## Screening of crystals that contain sulfur for a target minimum direct gap

Which of 13 crystals that contain sulfur has a minimum direct gap of 2.3 eV within 0.1 eV? To answer this, the minimum direct gap was calculated candidate by candidate using PBEsol+D3(BJ) in GPAW. All crystal structures were relaxed beforehand with PBE+D3(BJ).

The candidates and their known values of mean atomic mass are given in the table below.

```
candidate,structure,mean atomic mass (u)
Sn2SeS3,Pmc2_1,69
SnSeS,P2_1/m,77
Bi2Te2S,R3m,141
BiSbTe2S,R3m,124
Cd2SbPS6,Cm,57
Sn4Se3S5,P3m1,73
As2S3,P2_1/c,49
In3SbSe4S2,Cm,85
GaS,P6_3/mmc,51
ZnPS3,C2/m,39
Sn3SeS5,Cm,66
Ga2In6Se5S3,Pm,82
SbSeS,C2/m,78
```

Among crystals that contain sulfur, a higher mean atomic mass has mostly gone with a smaller minimum direct gap in earlier results, and the selection was made accordingly. First, Sn4Se3S5 was calculated. The result is 0.9 eV. This is below the target, so a crystal with a lower mean atomic mass was chosen next: ZnPS3, whose mean atomic mass is 39 u. It gives 2.3 eV. This crystal meets the criterion, and the search stops here.